# Using the biaxial strain in the (001) plane to bring the density of PtIrTe2S2 (Cm) to a chosen value

The question was at which biaxial strain in the (001) plane the density of PtIrTe2S2 (Cm) would reach 9.745 g/cm³, within 0.010 g/cm³, and we answered it with LDA calculations in SIESTA. Only the settings -0.75, 0, +0.75 and +1.5 % are admissible for the calculations.

We opened with a run at 0 %. It returned 9.886 g/cm³. At this point the value was too high. We knew that stretching a crystal usually lowers its density, so we moved to +0.75 %, which gave 9.813 g/cm³. We drew a straight line through the last two points, which hit the target near +1.45 %. We ran at +1.5 %, the closest setting we had, and got 9.742 g/cm³. That landed within the tolerance, which ended the search.